At which share of N replaced by As does the lattice parameter c of CaMg2N2 (P-3m1) reach 6.10 Å, within 0.05 Å? I answer this with PBE calculations in the unnamed code. The available settings are 0, 25, 75 and 100 %. I cannot run the calculation at any other value.

The run at 100 % comes first and gives 7.14 Å. Because the first run, at the end of the range, gave a value that was too high, I could only move in one direction. I chose 25 % and obtained 6.47 Å.

Still short of the target, I go further in the same direction, to 0 %, which gives 6.12 Å. That is within the tolerance, so the search stops here.